The candidates are 10 crystals of space group I4/mmm. The goal is a refractive index of 1.496, within 0.030. Each candidate is calculated separately with r2SCAN in the unnamed code. Earlier calculations give the band gap for every candidate. They are listed below.

```
candidate  band gap (eV)
K2Na3I5             4.31
Zr2N2O              2.04
Al2TlAgF8           3.49
PaNa3F8             4.94
Th2SeN2             2.28
SrO2                3.48
Ba2GeO4             3.13
Ba2SnO4             3.45
K2Na3Cl5            5.64
Ba2HfO4             3.84
```

The choice of candidates is guided by earlier results for crystals of space group I4/mmm. In these, the refractive index is mostly lower when the band gap is larger.

1. The first candidate is Ba2GeO4. Its refractive index comes out as 2.035.
2. Since the value is too high, the next crystal needs a larger band gap. K2Na3I5 has a band gap of 4.31 eV. Its calculated value is 1.719.
3. From the two latest results, a linear estimate puts the target at a band gap of 5.14 eV. The next candidate is PaNa3F8, whose band gap is 4.94 eV. The calculation gives 1.480.

This crystal is the one that was looked for. The search ends here.